Runs with PW91 in SIESTA 5.4.2 were made to find the pressure at which Ni7IrSi8 (Cm) had a density of 6.923 g/cm³, within 0.010 g/cm³. The workflow allowed runs at 0, 2, 4 and 6 GPa and at no other settings.

The first run, at 0 GPa, gave 6.771 g/cm³. The current value was too low, and pressure raises the density. Accordingly, 2 GPa was chosen as the next setting. Its run gave 6.851 g/cm³. A linear estimate from the last two runs put the target at about 3.8 GPa, so the next run was made at the nearest available setting, 4 GPa. It gave 6.927 g/cm³. This met the tolerance, and no further runs were needed. In total, three runs were made.